# Screening crystals that contain caesium by volume per atom

We search among 12 crystals that contain caesium for one with a volume per atom of 25.8 Å³ within 0.7 Å³, computing one candidate after the other with PBE in Quantum ESPRESSO 7.5. Each candidate comes with a known mean atomic mass, listed below.

```
candidate	structure	mean atomic mass (u)
CsPbF3	Amm2	79.42
CsNbO3	Amm2	54.76
Cs2Na2TeS	P4mm	78.58
Cs2CrAgCl6	P-3m1	63.84
Cs3Rb2Cl5	P4/mmm	74.69
CsAlSO	Pmm2	51.99
CsPbCl3	cubic perovskite	89.29
Cs2CaHgF6	Fm-3m	62.05
CsCdF3	cubic perovskite	60.46
Cs2VBiO4	C2	73.72
CsO	Immm	74.45
CsSrF3	R-3c	55.50
```

For crystals that contain caesium, earlier results link a higher mean atomic mass mostly to a larger volume per atom. We pick candidates with this in mind.

First we compute Cs2CaHgF6 and find a volume per atom of 19.8 Å³.

We need a higher mean atomic mass and take Cs2VBiO4, with 73.72 u. It returns 25.5 Å³.

With this the target 25.8 Å³ is reached, and this crystal is our answer. The search uses two runs.